### Biaxial strain in the (0001) plane and the volume per atom of Mo2TeSeS2 (P3m1)

We seek the biaxial strain in the (0001) plane at which Mo2TeSeS2 (P3m1) has a volume per atom of 20.2 Å³, within 0.1 Å³. The answer comes from rev-vdW-DF2 calculations in VASP. The calculations can be done at -3, -2, -1 and 0 % only.

The search begins at -2 %, with a result of 19.6 Å³. The current result is too low. Because stretching a crystal usually gives it more volume, the search turned to -1 %, which gave 19.9 Å³.

A linear estimate from the last two runs points to about 0.0 %. We run the closest setting, 0 %, and get 20.2 Å³. This meets the target of 20.2 Å³ within the tolerance. The search ends after three runs.